The question is which pressure gives AlB5N6 (P-62m) a volume per atom of 9.35 Å³, to within 0.02 Å³, and it is answered by PBE+D3(BJ) calculations in VASP 6.6.1. Here the available settings are 0, 0.5, 1 and 1.5 GPa, and results exist for no others.

We begin at 0 GPa and obtain 9.50 Å³.
We know that pressure lowers the volume per atom. With the value so far too high, this tells us to continue with 1 GPa, and that run yields 9.23 Å³.
A straight line through the last two runs reaches the target at about 0.56 GPa. The nearest available setting is 0.5 GPa, which gives 9.35 Å³.
This meets the target of 9.35 Å³ within the tolerance, which ends the search.

The following table gathers the runs from the steps above, kept in the sequence in which they were made.

| pressure (GPa) | volume per atom (Å³) |
|---|---|
| 0 | 9.50 |
| 1 | 9.23 |
| 0.5 | 9.35 |